Here the question is which of 9 crystals that contain thulium gives a density of states near the Fermi level of 3.177 states/eV per atom. A deviation of 0.030 states/eV per atom is allowed. The density of states near the Fermi level is calculated candidate by candidate, using PBEsol in VASP.

Earlier calculations give the volume per atom of each candidate. The table lists them.

| candidate | structure | volume per atom (Å³) |
|---|---|---|
| TmNiSb | half-Heusler | 20.5 |
| TmInAg2 | Heusler | 20.4 |
| TmNiAs | half-Heusler | 17.9 |
| TmSb | rock salt | 28.7 |
| TmAl3 | Cu3Au type | 18.3 |
| TmNiBi | half-Heusler | 21.8 |
| TmCo3Ag2 | P6/mmm | 15.6 |
| TmNiP | half-Heusler | 16.7 |
| TmInAu2 | Heusler | 20.3 |

Earlier results for crystals that contain thulium show a trend. Those with a larger volume per atom mostly have a higher density of states near the Fermi level. This guides the choice. The search begins with TmInAg2. The density of states near the Fermi level is 2.565 states/eV per atom. The result is below the target. A crystal with a larger volume per atom is needed. TmNiBi has a volume per atom of 21.8 Å³, and it gives 3.256 states/eV per atom. Draw a straight line through the last two results. It reaches the target near a volume per atom of 21.6 Å³. The closest remaining candidate is TmNiSb, with 20.5 Å³. Its result is 3.192 states/eV per atom. The search ends here. This crystal is the one sought.